Finding the strain along [0001] under uniaxial stress that gives GaInP2 (P3m1) a chosen mean nearest-neighbour distance

The mean nearest-neighbour distance of GaInP2 (P3m1) is to be brought to 2.401 Å, within 0.001 Å, by choosing the strain along [0001] under uniaxial stress. PBEsol calculations in VASP 6.6.1 are used. The possible settings are -1, -0.5, 0, +0.5 and +1 %. Values between them were not calculated.

At +0.5 %, the first result is 2.409 Å. The last result was too high. In general, stretching a crystal usually moves its atoms apart. This led to -0.5 % as the next setting, with a result of 2.402 Å. This is close enough to the target. The search took two runs in all.